**Search among crystals of four elements for a given density**

Using PBE in VASP, candidates from 10 crystals of four elements are calculated one after another until one has a density of 5.790 g/cm³, within 0.200 g/cm³.

The table gives the known mean atomic mass for every candidate.

```
candidate	structure	mean atomic mass (u)
Hf3Nb5C7N	Amm2	68.6
Sr2ScSbO6	I4/m	43.8
TiTlPSe5	C2/m	84.8
Ni3IrSi2Ge2	Pm	71.2
Sc3Al2GaN6	R3	28.5
Mg2PbSeS2	P3m1	66.5
Tl3SeS2N	Cm	110.0
SrTi2PbO6	Fm-3m	48.7
ZnCdSn3Se5	Cm	92.9
Ca2TiSnO6	R3m	34.3
```

Among crystals of four elements, a higher mean atomic mass has mostly gone with a higher density in earlier results, and the choice follows this.

First: Mg2PbSeS2, with a density of 3.907 g/cm³. To bring the value up, ZnCdSn3Se5 follows, whose mean atomic mass of 92.9 u is higher. Result: 5.901 g/cm³. This is the crystal the search was for, and no further candidate is checked.